### Screening crystals of space group I4_1/amd for a target band gap

The aim is to find which of 12 crystals of space group I4_1/amd has a band gap of 1.7 eV, within 0.2 eV. The band gap is calculated with WC in SIESTA 5.4.2, one candidate at a time.

Earlier calculations provide the mean nearest-neighbour distances below for the candidates.

| candidate | mean nearest-neighbour distance (Å) |
|---|---|
| NbO2 | 2.01 |
| TiAl2 | 2.73 |
| ZrO2 | 2.07 |
| YVO4 | 1.81 |
| SiO2 | 1.77 |
| LiIn2Ge2 | 2.86 |
| BaLi2O2 | 1.99 |
| CaCrO4 | 1.77 |
| LiInO2 | 2.19 |
| Sn | 3.04 |
| BaAu2O2 | 2.15 |
| TiO2 | 1.93 |

For crystals of space group I4_1/amd, earlier results show that a larger mean nearest-neighbour distance mostly goes with a smaller band gap, and the choice of candidates follows this.

The search begins with CaCrO4, at 2.3 eV. The result is too high. Next is TiO2, whose mean nearest-neighbour distance is larger (1.93 Å), giving 2.0 eV. A linear estimate from the last two results gives a mean nearest-neighbour distance of about 2.09 Å. The closest remaining candidate, ZrO2 at 2.07 Å, yields 3.8 eV. The result for ZrO2 runs against the rule of thumb and away from the target, showing that more than the mean nearest-neighbour distance counts. The search goes on. To lower the result, TiAl2 is chosen for its larger mean nearest-neighbour distance of 2.73 Å. It gives 0.0 eV. This is too low, so a crystal with a smaller mean nearest-neighbour distance is next: LiInO2, at 2.19 Å. It gives 1.9 eV. The result meets the target of 1.7 eV within tolerance, and the search ends with this crystal after five runs.